**Tuning the density of Si5Ge (Pmma) by pressure**

The pressure that brings the density of Si5Ge (Pmma) to 2.90 g/cm³ ± 0.01 g/cm³ is sought, using PBE in GPAW 26.7.0. Calculations can be set up at 0, 1.5, 3 and 4.5 GPa and at no other settings.

Starting at 1.5 GPa gives 2.85 g/cm³. The current value is too low, and pressure raises the density. The search therefore moves to 3 GPa. The result there is 2.90 g/cm³. That meets the target within the tolerance. The search stops here after two runs.